Among 14 crystals that contain potassium, the aim is to find one with an effective electron mass of 0.62 mₑ, within 0.03 mₑ, by calculating the effective electron mass with PBE in VASP for one candidate after another. Values of the band gap for all candidates are available from earlier calculations and appear below.

```
candidate                  band gap (eV)
K6IBrO2 (P4/mmm)                   0.940
KLaMgWO6 (F-43m)                   2.574
K2PtC2 (P-3m1)                     0.918
Cs3K9Zn2Se8 (Cm)                   1.668
KMgZn3AsO3 (Amm2)                  0.440
KYTaBiO6 (P4mm)                    1.776
KCdCl3 (cubic perovskite)          1.789
RbKIn2B2P4H2O18 (P1)               4.053
K2Ca2SbAs (P4mm)                   1.394
K6MgTe4 (P6_3mc)                   1.961
K2PtCl4 (P4/mmm)                   1.812
K2Hg3Ge2Se8 (C2)                   1.016
CsKAgSbCl6 (F-43m)                 1.344
K2NaYF6 (Fm-3m)                    6.286
```

The choice is guided by earlier results for crystals that contain potassium: in these, a larger band gap mostly comes with a larger effective electron mass.

To begin with, KCdCl3 is calculated and yields 0.25 mₑ. Next, because the value is too low, comes RbKIn2B2P4H2O18, whose band gap of 4.053 eV is larger. Its result is 0.63 mₑ. Since this is within the tolerance of the target value, this crystal is the one that was looked for, found after two runs.